Goal: a density of 5.04 g/cm³ for TiC (rock salt), within 0.01 g/cm³, by tuning the pressure. Calculations: PET-MAD-S 1.6 in UPET 0.3.1. For this, I am restricted to runs at 0, 2.5, 5 and 10 GPa.

At 0 GPa the result is 4.85 g/cm³. The current value is too low, and pressure raises the density. That points me to 2.5 GPa, which came out at 4.90 g/cm³. By a straight line through the last two results, the target lies at about 9.5 GPa. I ran the nearest setting, 10 GPa, and got 5.04 g/cm³. Close enough to 5.04 g/cm³. Search done.